Band gap of Ag5I2Cl3 (Immm) as a function of biaxial strain in the (001) plane

This section describes a search for the biaxial strain in the (001) plane that brings the band gap of Ag5I2Cl3 (Immm) to 0.540 eV, within a tolerance of 0.006 eV. All runs used PBEsol in VASP 6.6.1. Only the settings 0, +1, +2 and +3 % are accessible in these calculations.

A first run at 0 % gives 0.614 eV. Because the first run was made at an extreme setting and its value came out too high, the search can move in one direction only. With +1 %, the result is 0.577 eV.

A straight line through the last two runs reaches the target at about +2.0 %. The nearest available setting is +2 %, which gives 0.536 eV. That result lies within the tolerance, so the search stops after three runs.